**Screening crystals of space group R3m for a target bulk modulus**

Objective: one of 14 crystals of space group R3m with a bulk modulus of 45 GPa, to within 1 GPa. Method: rVV10 in the unnamed plane-wave code, one candidate per run.

The volume per atom of the candidates, known from previous calculations, is listed below.

```
candidate    volume per atom (Å³)
InBiS3                     24.941
InSbSe3                    27.358
In2SeS                     28.893
Ge4Se3S                    24.051
ReTeS                      21.809
Ge4SeS3                    22.698
GeSb2S4                    24.292
WO2                        11.698
GeSb2Se4                   27.247
In2TeSe                    33.732
GeSe                       24.662
ZnPbTeSe                   33.125
Sc2TeSe2                   26.336
GeSb2Te2Se2                29.992
```

Earlier results for crystals of space group R3m show that a larger volume per atom mostly accompanies a lower bulk modulus. This trend guides the choice of candidates. Initial candidate: ZnPbTeSe, with 25 GPa. The value falls short of the target. GeSb2Se4, whose volume per atom is smaller at 27.247 Å³, is calculated next. It gives 39 GPa. A linear estimate in volume per atom gives about 24.728 Å³. The best match left is GeSe (24.662 Å³), with 38 GPa. Contrary to the rule, the result for GeSe is further from the target. Volume per atom therefore does not fully control the result. Since the value was below the target, the search moved to a smaller volume per atom with Ge4SeS3, at 22.698 Å³, which gave 40 GPa. The last value lies below the target. Moving to a smaller volume per atom, ReTeS (21.809 Å³) is calculated, and 46 GPa is obtained. This crystal is therefore identified as the one sought, and no further candidates are examined.